The question is which biaxial strain in the (010) plane brings the maximum zone-centre phonon frequency without LO shift of In5As3P2 (Imm2) to 331 cm⁻¹ within 1 cm⁻¹. It is answered by runs with GFN1-xTB in tblite 0.8.0. Results can be obtained at -1, 0, +1 and +2 % only.

The search starts at 0 %. The result is 341 cm⁻¹. This is above the target. To learn which way to go, a second run is made at −1 %. It gives 346 cm⁻¹. Joined by a straight line, the last two runs reach the target at about +2.0 %. So the next run is at +2 %, the nearest setting available. It gives 330 cm⁻¹. This lies within the tolerance. The search ends after three runs.